Screening crystals that contain germanium by their minimum direct gap

This section shows how to search a set of 12 crystals that contain germanium for a minimum direct gap of 1.85 eV, within 0.10 eV. The minimum direct gap of each candidate is calculated in turn with PBEsol in VASP 6.6.1.

Before we begin, it is helpful to see the mean nearest-neighbour distance of each candidate. The values in the table come from earlier calculations.

```
candidate	structure	mean nearest-neighbour distance (Å)
ScNbGe2O8	I-4	1.83
ZnIn2GeO6	I4/m	1.94
Si5Ge6Sn	Pmm2	2.41
ZrGe5N8	R-3m	1.94
In2Cd3GeO8	Cm	2.04
ZrGeO4	I4_1/a	1.84
HfGe3O8	Cmmm	1.92
Ba2SiGeO6	Fm-3m	2.05
Ti2Pt2SiGe	R3m	2.52
ZrHfGe2O8	I-4	1.84
Na2GeO2	C2/c	2.01
ZnGeBi2O6	R3	2.01
```

It helps to know a trend seen in earlier results for crystals that contain germanium: a larger mean nearest-neighbour distance usually comes with a smaller minimum direct gap. We rely on this trend when picking candidates.

The first candidate is Ba2SiGeO6, with a calculated minimum direct gap of 0.27 eV. This is too low, so we next choose a crystal with a smaller mean nearest-neighbour distance: ScNbGe2O8, whose mean nearest-neighbour distance is 1.83 Å. It gives 2.98 eV. A straight line through the last two results places the target at a mean nearest-neighbour distance of about 1.92 Å. Of the remaining candidates, HfGe3O8 comes nearest, with 1.92 Å, and it gives 1.87 eV. This is the crystal we were looking for, and the search ends here after three runs.